Which biaxial strain in its plane brings WTe2 (single layer) to the target band gap?

At which biaxial strain in its plane does the band gap of WTe2 (single layer) come to 0.91 eV, within 0.02 eV? We answer this with PBE calculations in VASP 6.6.1. We can only run the calculation at -1.5, -0.75, 0, +0.75 and +1.5 %.

Our first run is at −1.5 % and gives 1.23 eV. A first run at the outermost setting gave a value that was too high. The only way to go from there is toward the other end, so we tried 0 % next and got 1.06 eV. From a straight line through the two latest points, the target should lie near +1.32 %. At +1.5 %, the nearest available setting, we get 0.92 eV. The run at +1.5 % gives 0.92 eV, which meets the target. The search took three runs.